## Matching a required mean nearest-neighbour distance within crystals of space group R3 that contain sulfur

This entry records a search among 14 crystals of space group R3 that contain sulfur for one with a mean nearest-neighbour distance of 2.45 Å, within 0.01 Å. Candidates are calculated one after another with PBEsol, using GPAW 26.7.0. The candidates are listed below with their mean atomic mass, which is already known.

```
candidate   mean atomic mass (u)
GaIn3S6                     60.7
CaTiSb2S6                   52.4
MgTiSb2S6                   50.8
MgTiBi2S6                   68.2
Zn3TeS2                     64.6
Sn3TeSe3S2                  87.2
MgTiIn2S6                   49.4
AlGa2InS6                   47.4
Fe3SO6                      29.6
Al2GaInS6                   43.1
MgTiAs2S6                   41.4
TiZnSb2S6                   54.9
TiCdSb2S6                   59.6
LiCuBi2S6                   68.1
```

In earlier results for crystals of space group R3 that contain sulfur, those with a higher mean atomic mass have mostly had a larger mean nearest-neighbour distance. This trend, which holds for crystals of space group R3 that contain sulfur, is used to guide the choice. Al2GaInS6 is tried first and gives 2.40 Å. The value is below the target. The next candidate has a higher mean atomic mass: MgTiIn2S6, at 49.4 u, which gives 2.46 Å. The target is met by MgTiIn2S6, at 2.46 Å, after two runs.